For Si2N2O (Cmc2_1), we seek the share of Si replaced by Ge giving a shear modulus of 92.13 GPa, with a tolerance of 2.00 GPa, from PBEsol calculations carried out in the unnamed code. Calculations are available only at 0, 25, 50, 75 and 100 %.

The first run, at 25 %, gives 83.39 GPa. The result lies below the target. To establish the direction, a second run at 0 % is needed, and it gives 92.72 GPa.

This value falls within the tolerance, and no further runs are needed. Interpolation between the runs places the exact value of 92.13 GPa at about 1.6 %.